Using VASP with rSCAN, we search for the thickness of a film with (110) faces at which the band gap of MgTe (zinc blende) equals 2.65 eV to within 0.02 eV. We take the crystal structures as relaxed earlier with PBE. We are restricted here to a fixed set of settings, namely 6.9, 11.5, 16.1 and 20.7 Å.

Our starting point is 11.5 Å. There the result is 2.85 eV. The result exceeds the target, and we do not yet know which way to go. So we try 16.1 Å, where the value is 2.93 eV. Since the last change went in the wrong direction, we turn to 6.9 Å, on the opposite side. The result is 2.65 eV. This is within the tolerance, so the search ends here.